The task is to find the biaxial strain in the (100) plane that puts the density of Ga2In2Te3Se (Fmm2) at 5.46 g/cm³, with a tolerance of 0.03 g/cm³. We calculate with r2SCAN, using VASP 6.6.1. The available settings are -3, -1.5, 0, +1.5 and +3 %. There are no runs at any other setting.

We start at 0 %. That gives 5.71 g/cm³. The value so far is too high. Since stretching a crystal usually lowers its density, the next setting to try is +1.5 %, on the side that this points to. It gives 5.57 g/cm³.

A linear estimate from the last two runs gives about +2.7 %. The closest available setting is +3 %, and it gives 5.44 g/cm³. At +3 % the result is 5.44 g/cm³, within the tolerance. Done after three runs.